For Mg4ZnO5 (C2/m), the question is which share of O replaced by F yields a lattice parameter a of 10.275 Å within 0.010 Å. Calculations with MACE-MPA-0, carried out in MACE 0.3.16, provide the answer. Calculations are available only at the following settings: 0, 6.67, 10 and 20 %.

We begin at 10 %, where the calculation yields 10.171 Å.

Being below the target, this result calls for a second run to fix the direction. At 20 %, the value is 10.274 Å. That result is close enough to the target, so no further runs are needed. In total the search took two runs.